We determine the biaxial strain in the (001) plane at which the density of Si14GeSn (P-42m) reaches 2.86 g/cm³ to within 0.01 g/cm³, using PBE calculations performed with VASP 6.6.1. In the present work, only the settings -1.6, -0.8, 0, +0.8 and +1.6 % were accessible to calculation.

At +1.6 %, the first result is 2.78 g/cm³. The current value is too low. As stretching a crystal usually lowers its density, the appropriate next setting is 0 %, for which the calculation returned 2.83 g/cm³. A straight line through the last two runs reaches the target at approximately −0.96 %. The nearest available setting, −0.8 %, gives 2.86 g/cm³. The result agrees with the target of 2.86 g/cm³ within the tolerance, which concludes the search.